# Finding the pressure that gives Ti2SnPbO6 (P4/mmm) a chosen band gap

For Ti2SnPbO6 (P4/mmm), the question is at which pressure the band gap reaches 1.21 eV, within 0.01 eV. Calculations with PBE in VASP answer it one run at a time. The crystal structures used here had been relaxed beforehand with a different method, PBEsol. It helps to keep in mind that the calculations cover just 0, 3, 6 and 9 GPa, and nothing beyond these settings.

The search opens at 6 GPa, with a result of 1.15 eV.

This falls short of the target. One result alone cannot tell us the direction to go, so we try 9 GPa next and get 1.11 eV.

Since the last change made things worse, the next run goes the other way, to 3 GPa. The result is 1.18 eV.

A straight line through the last two runs reaches the target at about 0.4 GPa. The nearest available setting is 0 GPa, which gives 1.22 eV.

The value now falls within the accepted range around the target, so the search is complete after four runs.